Finding the biaxial strain in the (001) plane at which Ag (fcc) reaches a target in-plane stress

For Ag (fcc), we look for the biaxial strain in the (001) plane that gives an in-plane stress of 0.515 GPa within 0.100 GPa. Each run is a calculation with EAM in LAMMPS. Only the settings -1.5, -0.75, +0.75 and +1.5 % can be used in the calculations.

At -1.5 %, the calculation yields -1.364 GPa. Because the current value is too low and more stretching needs more tensile stress, the setting is moved accordingly. The run at -0.75 % gives -0.629 GPa. A linear estimate from the last two runs places the target near +0.42 %. We therefore run at +0.75 %, the closest setting available, and obtain 0.527 GPa. This agrees with the target of 0.515 GPa within the tolerance, which concludes the search after three runs.